### A target band gap among crystals that contain sulfur

The question is which of 8 crystals that contain sulfur has a band gap of 1.501 eV, to within 0.060 eV. Candidates are calculated one after the other with LDA in CP2K 2026.2. The table below lists the formation energy for each candidate. These values come from earlier calculations.

```
candidate         formation energy (eV/atom)
Mo2TeS3 (P-3m1)                        -0.82
Zn3CdSe3S (R3m)                        -0.68
Mg3Hg2Te3S2 (Cm)                       -0.66
Sn4TeSe2S (Pmmm)                       -0.36
Y2S3 (P-3m1)                           -2.21
Al2CdS4 (spinel)                       -1.13
Hg5TeSeS3 (Imm2)                       -0.22
Cd2TeS (Pmn2_1)                        -0.50
```

Earlier work on crystals that contain sulfur links the formation energy to the band gap inversely. Where the formation energy is higher, the band gap mostly falls. This guides the selection. First, Mo2TeS3 is examined. Its band gap is 0.000 eV. Since the result is too low, a candidate with a lower formation energy is chosen. Y2S3 has a formation energy of -2.21 eV/atom and gives 1.490 eV. This is the crystal that was looked for. No further candidate needs to be examined.